# A wanted volume per atom for BN (Fmm2): finding the right strain along [010] under uniaxial stress

At which strain along [010] under uniaxial stress does the volume per atom of BN (Fmm2) come to 9.20 Å³, within 0.01 Å³? This is found out here by a series of calculations with GFN1-xTB, carried out in tblite. It should be kept in mind that runs are possible at -3, -2, -1 and 0 % and at no other settings.

To begin with, a calculation is made at 0 %. It gives 9.29 Å³. A value that is too high has been obtained. As stretching a crystal usually gives it more volume, the next run is made at −1 %. This run yields 9.19 Å³. The result is close enough to the target, 9.20 Å³, and no further runs are needed. In total, two runs were made. For exactly 9.20 Å³, a setting of about −0.90 % would be needed, if the runs are interpolated.